Among 9 films with (0001) faces, one with an ionisation energy of 2.9 eV, within 0.2 eV, is sought. Candidates are calculated one at a time with LAK in VASP. All structures used here had previously been relaxed with PBEsol.

Earlier calculations supply the band gap of the candidates, which the table below collects.

```
candidate      crystal structure                              film  band gap (eV)
Mg3P2(0001)                P-3m1                            13.0 Å           2.36
Gd2SO2(0001)                   –            12 Å, S at the surface           2.62
Ge4H(0001)                     –  13 Å, H-capped, H at the surface           0.85
SiO2(0001)                     –             7 Å, O at the surface           4.24
YOF(0001)                   R-3m                            18.8 Å           5.27
Si2SO3(0001)                   –             7 Å, S at the surface           3.47
Gd2SeO2(0001)                  –           12 Å, Se at the surface           1.42
C(0001)                 P6_3/mmc                   6.2 Å, H-capped           3.03
Ba3GaN3(0001)             P6_3/m                            14.2 Å           0.76
```

In films with (0001) faces, as earlier results show, the ionisation energy mostly rises with the band gap, being higher where the band gap is larger, and the choice follows this.

First, Gd2SeO2(0001) is calculated, giving 6.7 eV.

Since the result is too high, Ba3GaN3(0001) is taken next, with its smaller band gap of 0.76 eV. It gives 3.0 eV.

The result meets the target of 2.9 eV within the tolerance, so this is the crystal sought.